Using the unnamed code with r2SCAN+rVV10, I searched for the pressure at which the mean nearest-neighbour distance of Zr2Pb2N3F3 (Pmmm) comes to 2.21 Å, within 0.01 Å. The runs are limited to the following settings: 0, 5, 10 and 15 GPa.

Run 1 at 0 GPa comes out at 2.26 Å. The value so far is too high. Since pressure usually brings the atoms closer together, the next run goes to 5 GPa, which gives 2.23 Å. A linear estimate gives about 8.3 GPa. The closest available setting is 10 GPa, with 2.21 Å. That meets the target of 2.21 Å within the tolerance. The search is finished.